Matching a required effective hole mass within a set of crystals that contain sulfur

Candidates: 11 crystals that contain sulfur. Wanted: an effective hole mass of 0.661 mₑ, allowing 0.040 mₑ. Each is calculated in turn with LDA in VASP. All crystal structures had first been relaxed with PBEsol. Band gap for each candidate, from earlier calculations:

| candidate | band gap (eV) |
|---|---|
| Mg2Sn2SeS3 (Pm) | 0.3 |
| Ga5CuS8 (P-42m) | 0.9 |
| Ca6Ge2SO (C2/m) | 0.5 |
| AlGa2InS6 (R3) | 0.9 |
| Ba2Hf7S16 (R-3) | 1.4 |
| HfP2S6 (Fdd2) | 2.2 |
| Y2GeS4 (I-4m2) | 1.0 |
| ZnH4SN2 (P2_1) | 3.0 |
| Y4S5O (P2_12_12) | 2.1 |
| PtSnS4 (Imma) | 0.6 |
| MgAl2Se2S2 (I4_1md) | 1.7 |

Within crystals that contain sulfur, earlier results suggest that a larger band gap mostly means a larger effective hole mass. Candidates picked with that in mind. The first crystal calculated is HfP2S6, giving 1.457 mₑ. Too high, so next a crystal with a smaller band gap: PtSnS4 (band gap 0.6 eV), which gives 0.623 mₑ. Match found: this is the crystal that was looked for. Search closed.